For CeO2 (fluorite), we search for the pressure that brings the mean nearest-neighbour distance to 2.308 Å, allowing a deviation of 0.001 Å. All runs use LDA in GPAW. Only the following settings are available for runs: 0, 2, 4 and 6 GPa.

The first run, at 0 GPa, gives 2.323 Å.
Our current result is too high. We know that pressure usually brings the atoms closer together, and this tells us to move to 4 GPa. There the value is 2.309 Å.
This is within the tolerance, so 4 GPa is our answer, with a value of 2.309 Å after two runs.